## Target strain normal to the plane of Si5Ge7 (P3m1) and the corresponding biaxial strain in the (10-10) plane

For Si5Ge7 (P3m1), the biaxial strain in the (10-10) plane that brings the strain normal to the plane to 1.494 % within 0.200 % was sought through calculations with PET-OMAD-S in UPET. Calculations can be performed only at the following settings: -3, -1.5, +1.5 and +3 %.

The search was begun at +3 %, where -1.635 % was obtained. The result up to this point was too low. This, together with the fact that a crystal that is stretched in a plane usually gets thinner across it, led to -1.5 % being calculated next, and 0.922 % was obtained. According to a straight line through the two latest results, the target lies at about -2.5 %. At -3 %, the nearest possible setting, 1.977 % was obtained. The search ended without a suitable setting. The target of 1.494 % lies between the results for the neighbouring settings -3 % and -1.5 %, but neither is within the tolerance. The closer of the two is -3 %, with 1.977 %, and a straight line between the two results reaches the target at about -2.3 %.